**Search among crystals of space group Imm2 that contain nitrogen for a target minimum direct gap**

The aim is to identify which of 12 crystals of space group Imm2 that contain nitrogen has a minimum direct gap of 2.045 eV within 0.100 eV. Candidates are calculated one after another with PBEsol in Quantum ESPRESSO 7.5. For each candidate, the volume per atom obtained in earlier calculations is shown below.

```
candidate,volume per atom (Å³)
YScAlN3,11.437
Al3AsPN,17.047
YScBN3,11.579
SrSi6N8,11.770
ScAlGaN3,9.704
Al4GaP4N,18.140
Al2GaP2N,16.696
AlIn2N3,13.559
Na2LiN3O6,12.299
GaInBN3,10.407
Al2GaN3,10.788
AlB2N3,7.247
```

Earlier results for crystals of space group Imm2 that contain nitrogen show that those with a larger volume per atom mostly have a smaller minimum direct gap. This is used to guide the choice of candidates.

1. The calculation of GaInBN3 is carried out first and gives 1.047 eV.
2. A smaller volume per atom is sought in the next candidate because the last result lies below the target. This leads to AlB2N3, with 7.247 Å³, which gives 3.125 eV.
3. Drawing a straight line through the last two points, the target should sit near a volume per atom of 8.889 Å³. ScAlGaN3 is nearest among those left, with 9.704 Å³, and comes out at 2.020 eV.

With this result inside the tolerance, the crystal is identified as the one sought, after three runs.